Among 10 crystals of space group C222, I'm looking for one whose formation energy comes to -0.2900 eV/atom, within 0.0300 eV/atom. Method: PBEsol in GPAW 26.7.0, one candidate per run. Each candidate's mean atomic mass is already available. The list:

| candidate | mean atomic mass (u) |
|---|---|
| In3SbP2 | 88.03 |
| Hf2CoRu3Si4 | 83.15 |
| Si2GeO6 | 24.98 |
| ZrHfTi2Si8 | 49.18 |
| Ti2Al4W3 | 83.91 |
| HfMo2Si6 | 59.88 |
| Cr2WSi6 | 50.70 |
| CoAgSn8 | 111.65 |
| Ta2NbSi6 | 69.26 |
| AlIn2As3 | 80.23 |

Among crystals of space group C222, a higher mean atomic mass has mostly gone with a higher formation energy in earlier results, so the search uses that as a guide.

Candidate 1 is In3SbP2, with a formation energy of -0.1383 eV/atom.

Too high. Going to a lower mean atomic mass, I picked Ti2Al4W3 (83.91 u), which gives 0.0350 eV/atom.

With Ti2Al4W3, the result moved off target despite its mean atomic mass. The search goes on. Since the result is above the target, Ta2NbSi6 is chosen next for its lower mean atomic mass of 69.26 u. Its result is -0.6065 eV/atom.

A linear estimate from the two most recent results suggests a mean atomic mass of approximately 76.49 u. The nearest remaining candidate is AlIn2As3, with 80.23 u, which yields -0.2737 eV/atom.

This result fits, so this crystal is the answer and the search ends.